### Finding the pressure that gives SiGe5N8 (Pm) a chosen band gap

I tried to determine the pressure at which SiGe5N8 (Pm) reaches a band gap of 4.221 eV, allowing a deviation of 0.040 eV. All runs were done with HSE06@PBE in GPAW. Before these calculations, I had relaxed the crystal structures with PBE. The settings available to me were 0, 5, 10 and 20 GPa, and no others.

I started at 0 GPa and got 3.567 eV.

The starting setting was already at the limit of the range, and the value was too low, so only one direction was left to search. The run with 5 GPa gave 3.869 eV.

A linear estimate from the last two runs put the target at about 10.8 GPa. I could not use that value exactly, so I ran 10 GPa instead and obtained 4.128 eV.

Since the change was in the right direction but too small, I continued to 20 GPa and got 4.344 eV.

My search ended without a suitable setting. The target of 4.221 eV falls between the results of 10 GPa and 20 GPa, and since these are neighbours, there is nothing in between to try. The closest result is 4.128 eV, for 10 GPa. Interpolating linearly, I would expect the target at about 14.3 GPa.